The task is to find which of 15 crystals that contain strontium has a transverse speed of sound of 2.27 km/s, within 0.06 km/s. The transverse speed of sound is calculated with WC in SIESTA 5.4.2, one candidate at a time. The following table lists the known mean atomic mass of every candidate.

| candidate | structure | mean atomic mass (u) |
|---|---|---|
| SrTe2 | I4/mcm | 114 |
| SrS2 | I4/mcm | 51 |
| SrSi2 | CdI2 type | 48 |
| SrPb3O4 | Pm-3m | 97 |
| SrSb2O6 | P-31m | 47 |
| BaSrO2 | P-6m2 | 64 |
| SrO | NiAs type | 52 |
| Sr2ZrPbO6 | P4/mmm | 57 |
| SrSe2 | I4/mcm | 82 |
| SrLi4N2 | I4_1/amd | 20 |
| Sr2AsBr | R-3m | 83 |
| Sr3PbO4 | Pm-3m | 67 |
| SrBiSbO6 | P312 | 57 |
| BaSrTiSnO6 | F-43m | 49 |
| BaSrHf2O6 | Fm-3m | 68 |

Among crystals that contain strontium, a higher mean atomic mass has mostly gone together with a lower transverse speed of sound in earlier results, and the search makes use of this.

1. We begin with SrSb2O6 and obtain 2.89 km/s.
2. The result lies above the target. We therefore turn to a crystal with a higher mean atomic mass, namely BaSrHf2O6 (68 u), and obtain 3.72 km/s.
3. Against expectation, BaSrHf2O6 ends up further from the target. The mean atomic mass is a guide, not a law, and the search continues. Since the value is too high, the next candidate is SrTe2, with a higher mean atomic mass of 114 u. Its result is 1.89 km/s.
4. A straight line through the last two results puts the target at a mean atomic mass of about 104 u. Of the remaining candidates, SrPb3O4 comes nearest, at 97 u, and it gives 2.24 km/s.

With this, the crystal that matches the target of 2.27 km/s has been found.